This search asks which of 10 crystals of four elements has a band gap of 3.72 eV, within 0.07 eV. We calculate the band gap with PBE in GPAW 26.7.0, one candidate at a time. All structures use geometries that PBEsol relaxed beforehand.

The table below lists the mean atomic mass of each candidate, which is already known.

```json
[
  {"candidate": "KScZr2O6", "structure": "Pmm2", "mean atomic mass (u)": 36.25},
  {"candidate": "YScGaN3", "structure": "Cm", "mean atomic mass (u)": 40.93},
  {"candidate": "ZnCd2NiF8", "structure": "Immm", "mean atomic mass (u)": 41.74},
  {"candidate": "GaInTeSe", "structure": "Ima2", "mean atomic mass (u)": 97.78},
  {"candidate": "Ba2TiNbO6", "structure": "P4/mmm", "mean atomic mass (u)": 51.14},
  {"candidate": "Li2BiSbO6", "structure": "R3", "mean atomic mass (u)": 44.06},
  {"candidate": "AlGaIn6N8", "structure": "P3m1", "mean atomic mass (u)": 56.11},
  {"candidate": "ZnPbTeSe", "structure": "R3m", "mean atomic mass (u)": 119.79},
  {"candidate": "HfTaPb2O6", "structure": "P4/mmm", "mean atomic mass (u)": 86.98},
  {"candidate": "Ti2Fe4SnC", "structure": "P4/mmm", "mean atomic mass (u)": 56.23}
]
```

Earlier results for crystals of four elements show that those with a higher mean atomic mass mostly have a smaller band gap. This guides the choice among the candidates.

First, we calculate Li2BiSbO6 and obtain 1.84 eV. The result falls short of the target. We pick KScZr2O6, with a lower mean atomic mass of 36.25 u, and obtain 3.68 eV. This meets the target: KScZr2O6 gives 3.68 eV.